# Adjusting strain along [001] under uniaxial stress to set the density of TiWSi4 (Amm2)

This search determines the strain along [001] under uniaxial stress that brings the density of TiWSi4 (Amm2) to 6.912 g/cm³, within 0.006 g/cm³. Calculations use r2SCAN and are performed in VASP 6.6.1. Runs are available only at the following settings: -3.6, -2.4, -1.2 and 0 %.

At -3.6 %, the calculated value is 6.962 g/cm³.

As stretching a crystal usually lowers its density, a value that is too high indicates on which side to continue. The next run uses -1.2 % and yields 6.873 g/cm³.

A straight line through the last two runs reaches the target at about -2.3 %. The nearest available setting is -2.4 %, which gives 6.916 g/cm³.

This value lies within the tolerance around the target of 6.912 g/cm³, so the search stops here.